Question: at which strain along [001] under uniaxial stress does the density of Pb3TeS2 (I4/mmm) reach 8.283 g/cm³, within 0.005 g/cm³? Calculations with LDA in Quantum ESPRESSO are used to answer it. Runs are available only at -1.5, -1, -0.5 and 0 %.

A first calculation at 0 % returns 8.177 g/cm³. The value so far is too low. Since stretching a crystal usually lowers its density, the next run moves to −0.5 %, which gives 8.210 g/cm³. Drawing a straight line through the last two results puts the target near −1.61 %. At −1.5 %, the nearest setting available, the result is 8.284 g/cm³. The result meets the target (8.283 g/cm³) within tolerance. Search complete.

All runs described above are listed below in the order they were made.

| strain (%) | density (g/cm³) |
|---|---|
| 0 | 8.177 |
| −0.5 | 8.210 |
| −1.5 | 8.284 |